### Tuning the density of Zr5Si2C3 (R-3m) through the pressure

The question was at which pressure the density of Zr5Si2C3 (R-3m) reached 6.27 g/cm³, within 0.02 g/cm³. We answered it with LDA calculations in the unnamed plane-wave code. We could run the calculations at 0, 3, 6 and 12 GPa and at no other settings.

First we tried 0 GPa. That gave 6.09 g/cm³. We had a value that was too low. The physics was clear: pressure raises the density. So 3 GPa came next. Its result was 6.19 g/cm³.

The linear estimate from the last two runs was about 5.4 GPa. The nearest setting we could use was 6 GPa. There the value was 6.28 g/cm³. That met the tolerance. The search was over after three runs.